Task: find the thickness of a film with (001) faces at which the band gap of Ag2SO4 (Fddd) reaches 1.245 eV, within 0.020 eV. Calculations with PBE in GPAW 26.7.0. Runs are available only at 6.1, 9.2, 12.3 and 15.3 Å.

Run 1, at 6.1 Å: 1.709 eV. Result of the first run is above the target. That run already sat at the limit of the range, so the search can only move one way. 12.3 Å gives 1.375 eV.

Right direction, not far enough. Next at 15.3 Å: 1.232 eV. The result is close enough to 1.245 eV. Search ends.

All runs described above, in the order they were made:

| thickness (Å) | band gap (eV) |
|---|---|
| 6.1 | 1.709 |
| 12.3 | 1.375 |
| 15.3 | 1.232 |